Selection of a crystal with a given minimum direct gap from a set of crystals of space group R3m

Calculations with WC in SIESTA 5.4.2 are used to find, among 13 crystals of space group R3m, a crystal whose minimum direct gap equals 4.64 eV to within 0.10 eV. Only one candidate is calculated at a time.

Values of mean nearest-neighbour distance from earlier calculations are given below for all candidates.

| candidate | mean nearest-neighbour distance (Å) |
|---|---|
| Zn2Cd3Te5 | 2.7273 |
| MgZnO2 | 1.9758 |
| GaIn3P4 | 2.4876 |
| HfPbO3 | 2.1244 |
| GeSnTeSe | 2.8867 |
| ZnAlSbSe | 2.5313 |
| NaSbSeO | 2.5657 |
| Zn3Cd2SeS4 | 2.3854 |
| MgZn2Cd2S5 | 2.4036 |
| Zn3Cd2Se2S3 | 2.4188 |
| AlInAs2 | 2.5136 |
| BaTiO3 | 2.0696 |
| RbClO3 | 1.8320 |

For crystals of space group R3m, a larger mean nearest-neighbour distance has been found in earlier results to go mostly with a smaller minimum direct gap, and the selection was guided accordingly. Starting with BaTiO3, a value of 2.53 eV is obtained. As the value falls short of the target, a candidate with a smaller mean nearest-neighbour distance is chosen, namely RbClO3 (1.8320 Å), which yields 4.61 eV. This crystal is thus the one sought, and no further candidates were calculated. In total, two runs were made.